Wanted is the pressure at which the density of Bi2SO2 (Pnnm) comes to 10.4 g/cm³, give or take 0.1 g/cm³. The answer comes from calculations with AM05 in VASP 6.6.1. Results can be obtained at 0, 4, 8, 12 and 16 GPa only.

The search starts at 0 GPa. The result is 9.2 g/cm³. So far the value is too low. It is known that pressure raises the density. This points to 8 GPa as the next setting. The result is 9.9 g/cm³. A straight line through the last two runs reaches the target near 13.7 GPa. The nearest available setting is 12 GPa, which gives 10.2 g/cm³. The linear estimate from the last two runs is about 14.7 GPa. The next run uses the nearest available setting, 16 GPa, and gives 10.4 g/cm³. This matches the target of 10.4 g/cm³ within the tolerance. The search stops here.

All runs are listed below in the order they were made.

```
pressure (GPa),density (g/cm³)
0,9.2
8,9.9
12,10.2
16,10.4
```